Here the target is a density of 7.62 g/cm³, within 0.08 g/cm³. There are 10 crystals that contain gallium to choose from. We work through them one at a time with GFN1-xTB in tblite.

The table below gives the known mean atomic mass of each candidate.

```
candidate             mean atomic mass (u)
AlGa2InAsP3 (Pm)                      56.1
Ga4SbAsP2 (R3m)                       67.2
Al4GaP5 (Cm)                          33.3
Ga4SbAsP2 (I-42m)                     67.2
Al2Ga2As3N (Amm2)                     54.0
GaIn3BN5 (R3m)                        49.5
AlGaAsP (I2_12_12_1)                  50.7
Ga3InP4 (R3m)                         56.0
GaIn3AsP3 (R3m)                       72.8
GaW4S8 (F-43m)                        81.7
```

We use a rule from earlier results for crystals that contain gallium. A higher mean atomic mass usually comes with a higher density. This guides the choice.

1. First up is Al2Ga2As3N, with a result of 4.50 g/cm³.
2. That is too low. So we pick a crystal with a higher mean atomic mass: GaW4S8, whose mean atomic mass is 81.7 u. It gives 7.58 g/cm³.

This is the crystal we were looking for.